Candidates among crystals of two elements with a prescribed effective hole mass

Among 12 crystals of two elements, a crystal with an effective hole mass of 0.356 mₑ, within 0.010 mₑ, is sought. Calculations with LDA in CP2K are carried out for one candidate after another. Earlier calculations provide the band gap of every candidate. The values are shown below.

| candidate | structure | band gap (eV) |
|---|---|---|
| BSb | zinc blende | 0.76 |
| ZnO | zinc blende | 0.64 |
| BP | zinc blende | 1.22 |
| CdSe | wurtzite | 0.42 |
| BAs | zinc blende | 1.20 |
| Si5Ge7 | C2 | 0.75 |
| SnC7 | P-43m | 1.70 |
| In2Te5 | I4/m | 0.73 |
| RbTe | Pbam | 0.76 |
| Si7Ge | Amm2 | 0.44 |
| BN | zinc blende | 4.47 |
| Si7Ge | Pmm2 | 0.46 |

Among crystals of two elements, a larger band gap has mostly been found together with a larger effective hole mass in earlier results, and the selection was guided accordingly. The search begins with Si7Ge (Amm2), which gives 0.210 mₑ. A crystal with a larger band gap is required, as the last value is too low. SnC7, whose band gap is 1.70 eV, yields 0.362 mₑ. The target of 0.356 mₑ is matched within the tolerance by this crystal, and the search was closed after two runs.